### Finding the share of Zr replaced by Hf that gives ZrC (rock salt) the shear modulus we want

At which share of Zr replaced by Hf does ZrC (rock salt) reach a shear modulus of 172.59 GPa, within 1.00 GPa? I worked this out with PBEsol calculations in VASP. For the setting itself, the options are limited to 0, 25, 50, 75 and 100 %.

The run at 75 % came first, with 187.15 GPa.

Since the value was too high and a single run gives no direction, I tried 100 % next and got 192.69 GPa.

The last two runs, joined by a straight line, point to roughly 9 %. I used 0 %, the closest available, and it gave 170.54 GPa.

With the target between the values at 0 % and 75 %, the next setting was 50 %, which gave 181.18 GPa.

The results at 0 % and 50 % bracket the target, so 25 % came next. That gave 175.89 GPa.

Neither of the adjacent settings 0 % and 25 % gets within the tolerance, although 172.59 GPa lies between what they give. The best of them is 0 %, with 170.54 GPa. By linear interpolation the target would be reached at about 10 %, which is not one of the available settings.